Using VASP with BLYP, we search for the volume per atom at which the pressure of Ge (Pm-3m) comes to 0.3 GPa within 0.5 GPa. The choice is restricted to the settings 19.265, 21.016, 21.892 and 22.769 Å³, since runs are possible at these values only.

The search begins at 21.016 Å³, with a result of 2.1 GPa. It is well established that a smaller volume means a higher pressure. With the current value too high, the sensible next choice is 21.892 Å³, and it yields 0.1 GPa. This meets the tolerance, and the search ends here, having taken two runs in total. An interpolation between the runs places the exact value of 0.3 GPa at roughly 21.804 Å³.